We want the band gap of Ta2O5 (I4/mmm) to equal 1.61 eV, within 0.01 eV. The setting we vary is the pressure. Each run is a PBE calculation in SIESTA 5.4.2. Keep in mind that only a few settings are available. They are 0, 2.5, 5 and 10 GPa.

First we try 0 GPa. We obtain 1.55 eV. A result that is too low at the outermost setting leaves only one direction open. The subsequent run therefore used 2.5 GPa, for which the value was 1.61 eV. This result is within the tolerance. No more runs are needed.